### Search for a specified minimum direct gap in crystals that contain zirconium

Which of 14 crystals that contain zirconium has a minimum direct gap of 3.37 eV, within 0.10 eV? We answer this by calculating the minimum direct gap of one candidate after another with PBEsol in GPAW.

The following table lists the mean nearest-neighbour distance of the candidates, taken from earlier calculations.

| candidate | structure | mean nearest-neighbour distance (Å) |
|---|---|---|
| ZrTiSe4 | P2_1/m | 2.604 |
| ZrO2 | I4_1/amd | 2.061 |
| ZrTiPb2O6 | Fm-3m | 2.145 |
| ZrCuAgHgS4 | I-4 | 2.358 |
| Zr2SiGeO8 | Pm | 1.905 |
| ZrCoP | half-Heusler | 2.442 |
| ZrHf3O8 | P-4m2 | 2.074 |
| ZrSn3O8 | I-42m | 2.019 |
| ZrSiO4 | F-43m | 1.687 |
| ZrHf2TiO8 | Amm2 | 2.009 |
| ZrTi2Pb3O9 | P4mm | 2.040 |
| LiZr2BiSe6 | Pmm2 | 2.583 |
| SrZrO3 | I4/mcm | 2.183 |
| Zr3GeO8 | I-42m | 1.948 |

Earlier results for crystals that contain zirconium link a larger mean nearest-neighbour distance to a smaller minimum direct gap in most cases, and the candidates are chosen accordingly.

We start with Zr3GeO8, which gives 4.19 eV.

Being above the target, the result calls for a larger mean nearest-neighbour distance. The next candidate, ZrO2 at 2.061 Å, gives 4.11 eV.

The value is too high. We therefore turn to SrZrO3, whose mean nearest-neighbour distance is larger at 2.183 Å, and obtain 3.74 eV.

Drawing a straight line through the last two points gives a mean nearest-neighbour distance of about 2.305 Å for the target. ZrCuAgHgS4, with 2.358 Å, is the nearest of those left and gives 0.73 eV.

The results indicate that the wanted crystal should have a mean nearest-neighbour distance between 2.183 Å and 2.358 Å, in line with the rule used to select candidates. None of the candidates not yet computed lies in this range. The closest value obtained was 3.74 eV, for SrZrO3, with 3.37 eV as the target. The search comprised four runs in total.